The target is a lattice parameter b of 10.294 Å for H4C4NO (C2/c), with a tolerance of 0.030 Å. The setting varied is pressure, and each point is calculated with rVV10 in the unnamed plane-wave code. No settings other than 0, 1.5, 3 and 4.5 GPa can be run.

The first run, at 1.5 GPa, gives 10.600 Å. The value so far is too high. Since pressure usually shortens the lattice parameters, the next run uses 3 GPa, which gives 10.422 Å. A linear estimate from the last two points gives about 4.1 GPa. The closest setting available, 4.5 GPa, gives 10.287 Å. With the result this close to 10.294 Å, within the tolerance, no further runs are needed. The search took three runs.